For Cs2LiYCl6 (Fm-3m), which strain along [110] under uniaxial stress gives a volume per atom of 28.735 Å³? Within 0.030 Å³ is close enough. Calculations with optB88-vdW in CP2K 2026.2 will tell. Calculations can be run at -1, 0, +1 and +2 %, and at no other setting.

A first calculation at -1 % gives 28.407 Å³.

So far the value is too low. Since stretching a crystal usually gives it more volume, the search moves to 0 %. The result is 28.545 Å³.

A straight line through the last two runs reaches the target at about +1.4 %. The nearest setting available is +1 %. It gives 28.684 Å³.

We have not gone far enough. The next run is at +2 %, a step further on. It returns 28.826 Å³.

We stop here with no setting found. Between the neighbours +1 % and +2 %, the results straddle 28.735 Å³. Neither is within the tolerance. +1 % is nearest, giving 28.684 Å³. A straight line through both results hits the target at around +1.4 %.